# Determination of the strain along [0001] under uniaxial stress that sets the band gap of ScGaCu2O4 (P-3m1)

Target: a band gap of 2.528 eV for ScGaCu2O4 (P-3m1), within 0.006 eV. Variable: strain along [0001] under uniaxial stress. Method: HSE06 in VASP. Structural relaxation was done in advance, with PBEsol. Only the settings -1.6, -0.8, 0, +0.8 and +1.6 % are accessible to the calculations.

Starting point: 0 %, with a result of 2.539 eV. The result exceeds the target, and one run gives no direction. The second run, at -0.8 %, yields 2.563 eV. That step went the wrong way. The next run, at +1.6 %, lies on the other side and gives 2.485 eV. Between 0 % and +1.6 % the value crosses the target. At +0.8 % the result is 2.511 eV. Final state of the search: no setting within the tolerance. The results for the neighbouring settings 0 % and +0.8 % enclose 2.528 eV. Of the two, 0 % comes closest, at 2.539 eV. The straight-line estimate for reaching the target is about +0.31 %.

All runs are collected in the following table in chronological order.

```
strain (%),band gap (eV)
0,2.539
-0.8,2.563
1.6,2.485
0.8,2.511
```